Calculations with PBE in Quantum ESPRESSO were run to find the pressure that brought the lattice parameter c of BeCdSi2P4 (I-4) to 10.14 Å within 0.02 Å. No runs could be made outside the settings 0, 4, 8, 12 and 16 GPa.

A first calculation at 0 GPa returned 10.53 Å. The last result was too high. The next setting, 4 GPa, was chosen on the side indicated by the fact that pressure usually shortens the lattice parameters. It gave 10.38 Å. The last two runs, joined by a straight line, indicated about 10.4 GPa. At 12 GPa, the closest available, the result was 10.15 Å. This was within the tolerance, and the search ended after three runs.